Finding the share of Mg replaced by Zn that gives MgF2 (rutile) a set lattice parameter a

We calculate the lattice parameter a of MgF2 (rutile) with SevenNet-l3i5 in SevenNet 0.13.0 at several values of the share of Mg replaced by Zn until it equals 4.6819 Å within 0.0060 Å. The available settings are 0, 25, 50, 75 and 100 %, and no others.

The first run, at 25 %, gives 4.7149 Å. Too high, so a probe at 0 % follows and gives 4.6849 Å. The result is close enough to 4.6819 Å, so the search is complete after two runs.